Matching a target surface energy among films that contain zirconium

Calculations with PET-OMAD-S in UPET were made for one candidate after another, to find among 11 films that contain zirconium one with a surface energy of 1.29 J/m² within 0.03 J/m². Earlier calculations had already given the mean nearest-neighbour distance of every candidate. These values were as follows.

\begin{tabular}{lrrr}
\hline
candidate & crystal structure & film & mean nearest-neighbour distance (Å) \\
\hline
ZrNb2(010) & Fmmm & 9.9 Å & 2.78 \\
ZrTiC(11-20) & R3m & 6.4 Å & 2.08 \\
Zr2TaGe2(100) & P4/mbm & 3.5 Å & 2.71 \\
ZrSn2(010) & Fddd & 4.8 Å & 2.92 \\
ZrSi(100) & Pnma & 13.9 Å & 2.57 \\
ZrTi2O(100) & Cmmm & 9.3 Å & 2.11 \\
ZrSi2(001) & Cmcm & 7.4 Å & 2.52 \\
Zr3Ti2C5(010) & C2/m & 9.2 Å & 2.18 \\
ZrTiN2(010) & C2/m & 4.7 Å & 2.08 \\
ZrMo2N3(10-10) & P6\_322 & 8.7 Å & 2.11 \\
Zr3Al(111) & Cu3Au type & 5.1 Å & 2.89 \\
\hline
\end{tabular}

In earlier results for films that contain zirconium, those with a larger mean nearest-neighbour distance had mostly shown a lower surface energy. The candidates were selected on this basis. The first candidate was ZrSi2(001), with a surface energy of 1.72 J/m². This was too high, so a crystal with a larger mean nearest-neighbour distance came next: ZrNb2(010), with 2.78 Å. It gave 1.71 J/m². The value lay above the target. ZrSn2(010), with a larger mean nearest-neighbour distance of 2.92 Å, was calculated next and gave 1.31 J/m². This crystal met the tolerance, and the search stopped after three runs.